Which of 8 crystals of space group Imma has an electron mean free path at 300 K of 3.0 nm, within 0.2 nm? We answer this by calculating one candidate at a time with PBEsol in the unnamed plane-wave code.

The table below lists the Drude plasma energy of each candidate, known from earlier calculations.

| candidate | Drude plasma energy (eV) |
|---|---|
| LaIn2 | 2.67 |
| TiMoN | 3.98 |
| WMoN | 4.93 |
| AlCuW | 3.24 |
| BaIn2 | 2.45 |
| VMoN | 3.60 |
| AlCuMo | 3.31 |
| TaAlCu | 3.59 |

Among crystals of space group Imma, a higher Drude plasma energy mostly goes with a shorter electron mean free path at 300 K, as earlier results show. We use this to choose which candidate to calculate.

We begin with VMoN. Result: 4.8 nm. The value exceeds the target. A candidate with a higher Drude plasma energy is TiMoN (3.98 eV), and its result is 3.1 nm. This value matches the target of 3.0 nm, so the crystal is the one sought, and we stop here.